# The density of Ni2AsP (C2/m) as a function of biaxial strain in the (100) plane, with a search for a target value

The question is which biaxial strain in the (100) plane brings the density of Ni2AsP (C2/m) to 6.945 g/cm³ within 0.010 g/cm³. I calculate this with PBEsol in the unnamed plane-wave code. Runs were possible only at 0, +0.8, +1.6 and +2.4 %, so the answer is limited to these settings.

Starting at +0.8 %, I get 7.075 g/cm³. Because stretching a crystal usually lowers its density and the current value is too high, the next setting to try is +1.6 %. It gives 7.009 g/cm³.

A straight line through the last two runs reaches the target at about +2.38 %. The nearest available setting is +2.4 %, which gives 6.944 g/cm³. With this, the search is done. The result is within the tolerance, and it took three runs.